### Tuning the Fermi velocity of NbMo (Cmmm) through the biaxial strain in the (100) plane

To find the biaxial strain in the (100) plane at which NbMo (Cmmm) attains a Fermi velocity of 7.657 ×10⁵ m/s, within 0.080 ×10⁵ m/s, we performed a series of PBE calculations with Elk 10.4.9. Prior to these calculations, the crystal structures were relaxed with PBEsol. Since runs are possible only at -1.5, 0, +1.5 and +3 %, the answer is restricted to these values.

The search started from +1.5 %, which gives a value of 7.430 ×10⁵ m/s. Being too low, this result called for a second run to establish the direction of change. At -1.5 %, we obtain 8.042 ×10⁵ m/s. From a linear estimate through the previous two runs, the target should lie at about +0.4 %. The closest setting that can be used is 0 %, and it gives 7.813 ×10⁵ m/s. The target of 7.657 ×10⁵ m/s falls between the results obtained at 0 % and +1.5 %, which are neighbours among the available settings. Neither result is within the tolerance, however, and the search therefore found no setting. The closest is 0 %, which gave 7.813 ×10⁵ m/s, while linear interpolation puts the crossing at about +0.6 %.

The following table reports each of these runs in turn, following the order in which they were performed.

```
strain (%)  mean Fermi velocity (×10⁵ m/s)
1.5                                  7.430
-1.5                                 8.042
0                                    7.813
```